We want to know at which biaxial strain in the (100) plane the in-plane stress of WP2 (Cmc2_1) comes to 5.41 GPa, allowing a deviation of 0.70 GPa. Calculations with MACE-MPA-0 in MACE give the answer. The runs can only be made at the following settings: -2, -1, +1 and +2 %.

As a starting point, we take +2 %. The result is 7.11 GPa.

At this point the value is too high. It is known that more stretching needs more tensile stress, so the search moves to +1 %. The result there is 3.78 GPa. The target 5.41 GPa lies between the results for +1 % and +2 %, which are neighbouring settings, but neither result is within the tolerance. The closest is +1 %, with 3.78 GPa. A straight line between the two results reaches the target at about +1.5 %.